The band gap of crystals of the CsCl type: a search for a wanted value

We now ask which of 9 crystals of the CsCl type has a band gap of 2.4 eV, within 0.2 eV. The band gap is calculated with HSE06 in the unnamed plane-wave code, one candidate at a time.

For every candidate the mean atomic mass is known in advance, as listed below.

```
candidate  mean atomic mass (u)
RbCl                      60.46
KBr                       59.50
LiF                       12.97
BaS                       84.70
ZnCu                      64.46
LaN                       76.46
KI                        83.00
LiCl                      21.20
LiBr                      43.42
```

Among crystals of the CsCl type, a higher mean atomic mass has mostly gone together with a smaller band gap in earlier results. This helps us decide which candidate to try next.

We start the search with RbCl and obtain 6.2 eV. We are above the target, and a crystal with a higher mean atomic mass comes next: KI, at 83.00 u. Its result is 4.3 eV. This is too high, so we turn to a crystal with a higher mean atomic mass: BaS, whose mean atomic mass is 84.70 u. It gives 2.4 eV. The result lies within the tolerance, which makes this the crystal sought. No further candidates need to be checked.